Target: a substitution energy of -1.1 eV, within 0.1 eV. Candidates: 8 tin-doped crystals that contain sulfur. Method: PET-MAD-S 1.6 in UPET, one candidate per run.

From earlier calculations, the distance to the site's neighbours is known for each candidate. The values are:

| candidate | crystal structure | defect | mean distance to neighbours (Å) |
|---|---|---|---|
| Cu2SiS3 | Cc | Sn-doped, cell of 36 atoms | 2.4388 |
| Cu3AsS4 | I-42m | Sn-doped, cell of 32 atoms | 2.4141 |
| CdS | wurtzite | Sn-doped, cell of 48 atoms | 2.7446 |
| GaCuS2 | R-3m | Sn-doped, cell of 28 atoms | 2.6435 |
| InCuSeS | R3m | Sn-doped, cell of 28 atoms | 2.6922 |
| CuSbS2 | Pnma | Sn-doped, cell of 32 atoms | 2.6277 |
| Ga3SbS4 | I4/mmm | Sn-doped, cell of 32 atoms | 2.7483 |
| Cu3SbS4 | I-42m | Sn-doped, cell of 32 atoms | 2.4322 |

The search is guided by earlier results for tin-doped crystals that contain sulfur, in which a larger distance to the site's neighbours mostly came with a higher substitution energy.

First, Sn-doped CdS is calculated. Result: 1.6 eV.

Too high. A crystal with a smaller distance to the site's neighbours is chosen, Sn-doped Cu3AsS4 (2.4141 Å), and gives -1.1 eV.

This crystal is the one sought, and the search stops after two runs.